Target: a transverse speed of sound of 2.28 km/s, with a tolerance of 0.08 km/s. Candidates: 12 crystals of three elements. Each is calculated in turn with PBEsol in the unnamed code.

From earlier calculations, the volume per atom of each candidate is already known:

| candidate | structure | volume per atom (Å³) |
|---|---|---|
| Al7Sb6As | R3m | 28.2 |
| Ti6AlNi | Pm-3 | 15.3 |
| HfTa3C4 | I4/mmm | 11.2 |
| Ti3Co4Ag | R-3m | 12.6 |
| Ti2PtSi2 | P4/mbm | 14.5 |
| K2CrO4 | Cmcm | 17.7 |
| ThCs2F6 | P-62m | 18.9 |
| Zr3TiRe8 | P3m1 | 16.8 |
| TiTaN | P3m1 | 12.6 |
| LuHO2 | Pa-3 | 10.0 |
| Ta3NbC4 | I4/mmm | 11.0 |
| KInS2 | I4/mcm | 24.8 |

For crystals of three elements, earlier results show that the transverse speed of sound is mostly lower where the volume per atom is larger. We let this guide the search. The first candidate is Ti3Co4Ag, with a transverse speed of sound of 2.42 km/s. That result is too high, so a crystal with a larger volume per atom comes next: Ti2PtSi2, whose volume per atom is 14.5 Å³. It gives 3.64 km/s. With Ti2PtSi2, the value moved the wrong way despite the guide, which shows that the volume per atom does not decide everything. We carry on. We are above the target. The next crystal, KInS2, has a larger volume per atom (24.8 Å³) and gives 2.05 km/s. The result is below the target, which points to a crystal with a smaller volume per atom. For ThCs2F6, with a volume per atom of 18.9 Å³, the value obtained is 1.71 km/s. Contrary to the rule of thumb, ThCs2F6 takes us further from the target. The volume per atom is clearly not the only factor, and we continue. Because the result is too low, Ti6AlNi is calculated next. Its volume per atom of 15.3 Å³ is smaller, and it yields 2.74 km/s. A straight line through the last two results puts the target at a volume per atom of about 16.9 Å³. Of the remaining candidates, Zr3TiRe8 comes closest, with 16.8 Å³, and gives 2.21 km/s. This crystal meets the target, and the search ends after six runs.